Which biaxial strain in the (001) plane gives Cu3Au5Sn8 (C2/m) a mean nearest-neighbour distance of 2.7351 Å, within 0.0005 Å? Calculations with PBE in the unnamed plane-wave code settle this. We can run the calculations only at -1.5, -0.75, 0, +0.75 and +1.5 %.

At 0 %, the first calculation yields 2.7321 Å. With the value too low, we turn to +0.75 %, because stretching a crystal usually moves its atoms apart. This run gives 2.7341 Å. The direction is right but the step falls short. A run at +1.5 % gives 2.7354 Å. That is within the tolerance, so no further runs are needed.